**Selection of a crystal with a given defect formation energy from silicon vacancies in crystals that contain carbon**

Target: defect formation energy of 0.89 eV, tolerance 0.20 eV. Candidates: 10 silicon vacancies in crystals that contain carbon. Method: PBEsol. Program: the unnamed code. Calculations are made one candidate at a time. For each candidate, the outward shift of the neighbours from earlier calculations is as follows.

| candidate | crystal structure | defect | mean outward shift of neighbours (Å) |
|---|---|---|---|
| Si14SnC | P-42m | Si vacancy (site 3 of 5), cell of 31 atoms | -0.352 |
| NbWSi2C4 | P3m1 | Si vacancy (site 1 of 2), cell of 31 atoms | 0.190 |
| Nb2WSi3C6 | P3m1 | Si vacancy (site 1 of 3), cell of 47 atoms | 0.229 |
| MoSiC2 | P3m1 | Si vacancy (site 2 of 2), cell of 31 atoms | 0.249 |
| Zr2SiC | Pmc2_1 | Si vacancy, cell of 31 atoms | 0.115 |
| WSiC2 | P6_3mc | Si vacancy, cell of 31 atoms | 0.202 |
| Si5C3 | P3m1 | Si vacancy (site 3 of 5), cell of 31 atoms | 0.012 |
| TiMoSi2C4 | P3m1 | Si vacancy (site 2 of 2), cell of 31 atoms | 0.243 |
| NbSi3C4 | P3m1 | Si vacancy (site 3 of 3), cell of 31 atoms | 0.295 |
| SiC | R3m | Si vacancy (site 2 of 5), cell of 69 atoms | 0.159 |

Selection rule, valid for silicon vacancies in crystals that contain carbon: a larger outward shift of the neighbours mostly indicates a higher defect formation energy, according to earlier results. Run 1, the Si vacancy in TiMoSi2C4: 4.37 eV. Above target. Selecting a smaller outward shift of the neighbours: the Si vacancy in Si5C3, outward shift of the neighbours 0.012 Å, result -2.10 eV. Linear estimate: target at outward shift of the neighbours ≈ 0.119 Å. Nearest remaining candidate: the Si vacancy in Zr2SiC, outward shift of the neighbours 0.115 Å. Result: 1.57 eV. Search terminated without result. From the results so far and the search rule, the sought crystal should have an outward shift of the neighbours between 0.012 Å and 0.115 Å. None of the untried candidates falls in this interval. Closest value obtained: 1.57 eV, for the Si vacancy in Zr2SiC.